In this exercise we look among 10 crystals of space group Cmm2 that contain oxygen for one with a density of 6.286 g/cm³, within 0.100 g/cm³. The density is calculated for one candidate at a time with MACE-MPA-0 in MACE.

The following table shows the known mean atomic mass of all candidates.

| candidate | mean atomic mass (u) |
|---|---|
| Zr2GeSnO8 | 42 |
| V2WO8 | 38 |
| Zr2HfNbO8 | 48 |
| Ti2GeSnO8 | 35 |
| HfSi2GeO8 | 36 |
| Zr2TiSiO8 | 32 |
| HfTiV2O8 | 38 |
| Hf2GeSnO8 | 56 |
| ZrHf2Pb3O9 | 81 |
| SiGeSn2O8 | 39 |

Since earlier results for crystals of space group Cmm2 that contain oxygen show that those with a higher mean atomic mass mostly have a higher density, we let the mean atomic mass guide our choice.

As a first candidate we take Hf2GeSnO8, which gives 7.872 g/cm³.

Too high. A crystal with a lower mean atomic mass should bring us closer, so we try SiGeSn2O8 with 39 u, which gives 6.074 g/cm³.

A straight line through the last two results puts the target at a mean atomic mass of about 41 u. Of the candidates left, Zr2GeSnO8 is closest, at 42 u. It gives 5.681 g/cm³.

Contrary to the rule of thumb, Zr2GeSnO8 takes us further from the target. Clearly the mean atomic mass does not decide everything, and the search goes on. Because the value is below the target, we look for a higher mean atomic mass and take Zr2HfNbO8 (48 u). Its result is 6.229 g/cm³.

That makes this crystal the one sought, and no further candidates need to be checked.